A target minimum direct gap of 4.81 eV for KAlSiO4 (P6_3), within 0.02 eV, is approached by varying the biaxial strain in the (0001) plane, with each run computed using PBE in Quantum ESPRESSO. Prior to these calculations, all structures were relaxed with PBEsol. Only the settings -2, -1, 0, +1 and +2 % were accessible to the calculations.

At 0 %, a value of 4.74 eV is obtained. A value below the target is obtained, so a second point is required to establish the trend. At −2 %, 4.90 eV results. A straight line through the last two runs reaches the target at about −0.9 %. The nearest available setting, −1 %, gives 4.82 eV. The tolerance is therefore satisfied, and the search was completed after three runs.